MACE-MPA-0 calculations in MACE 0.3.16, one candidate at a time, are used to find which of 15 crystals that contain oxygen has a Debye temperature of 511.2 K to within 10.0 K. The table lists the volume per atom of each candidate, taken from earlier calculations.

| candidate | volume per atom (Å³) |
|---|---|
| Sr2SnPbO6 (Fm-3m) | 14.84 |
| Zr2GeSnO8 (I-42m) | 11.27 |
| MgAl4CuO8 (F-43m) | 9.76 |
| TiAlBi2O6 (P4/mmm) | 11.76 |
| WPO5 (P4/nmm) | 12.12 |
| Sr2TiNbO6 (Fm-3m) | 12.95 |
| SrCaC2O6 (R-3) | 13.65 |
| Mg3ZnGe2O8 (R-3m) | 10.61 |
| Al3Ga4InO12 (P-3m1) | 10.55 |
| MgZn6CdO8 (Cm) | 12.88 |
| Y2ScAlO6 (Cm) | 14.18 |
| LuYTaNbO8 (P2) | 12.41 |
| HfWO4 (Pc) | 11.74 |
| Y5In3O12 (P1) | 13.78 |
| Mg4GeSnO8 (P3m1) | 12.00 |

Among crystals that contain oxygen, a larger volume per atom has mostly gone with a lower Debye temperature in earlier results. The search uses this to pick candidates.

LuYTaNbO8 is calculated first and gives 400.4 K.

To bring the value up, Zr2GeSnO8 is chosen for its smaller volume per atom (11.27 Å³). Result: 491.3 K.

A straight line through the last two results puts the target at a volume per atom of about 11.02 Å³. Nearest remaining: Mg3ZnGe2O8 (10.61 Å³), which gives 647.1 K.

Outcome of the search: no match. By the guiding rule and the data, the wanted volume per atom lies between 10.61 Å³ and 11.27 Å³, and no untried candidate has a value between these two. Runs made: three runs. Closest value: 491.3 K, for Zr2GeSnO8.